The question to be answered is which of 11 crystals of space group P-3m1 has a band gap of 3.230 eV, within 0.200 eV. The band gap is calculated for one candidate at a time with HSE06@PBE in GPAW. The crystal structures had been relaxed with PBE+D3(BJ) before these calculations were made.

The mean atomic mass of each candidate is already known and is listed below.

```
candidate	mean atomic mass (u)
PtSn2S6	69.4
CdH2O2	29.3
HC	6.5
Hf2SeS3	88.7
Mg4H2O5	16.3
WTeS	114.5
Hf3SnSe8	107.2
ZrHfO4	55.6
ZrHfS4	66.3
Hf3SnS8	75.9
Al2Se3	58.2
```

For crystals of space group P-3m1, earlier results indicate that the band gap is mostly smaller where the mean atomic mass is higher. This trend is used in choosing the next candidate. For WTeS, taken first, the band gap comes out as 0.659 eV. The value lies below the target. A candidate with a lower mean atomic mass is therefore needed, and PtSn2S6, with 69.4 u, is calculated, giving 1.349 eV. A value below the target calls for a crystal with a lower mean atomic mass. The choice falls on CdH2O2 (29.3 u), which yields 3.262 eV. Since the target of 3.230 eV is met within the tolerance, this crystal is taken as the answer.